To determine at which strain along [010] under uniaxial stress the Fermi velocity of TaW (Cmmm) comes to 6.609 ×10⁵ m/s (within 0.020 ×10⁵ m/s), we performed a series of PBE calculations with FLEUR MaX-R8.1. Runs can be carried out only at 0, +1, +2 and +3 %, with no intermediate settings.

At +1 %, the initial run returns 6.381 ×10⁵ m/s.
The result lies below the target. Because the direction of change is not yet known, a second run at 0 % was performed, which gives 6.281 ×10⁵ m/s.
From a straight line through the last two points, the target should lie at roughly +3.3 %. The run at +3 %, the nearest setting available, yields 6.602 ×10⁵ m/s.
Since this is within the tolerance, the search is complete after three runs.